At which biaxial strain in the (0001) plane does the density of MoSe2 (P6_3/mmc) reach 7.468 g/cm³, within 0.008 g/cm³? Calculations with PET-OMAD-S+D3(BJ) in UPET 0.3.1 are used to find out. No setting other than 0, +0.5, +1 and +1.5 % is available for a run.

The first run, at 0 %, gives 7.527 g/cm³.

It is established that stretching a crystal usually lowers its density. With the value so far too high, the search continues at +0.5 %. The result is 7.473 g/cm³.

The search ends here, after two runs. The result is within the tolerance.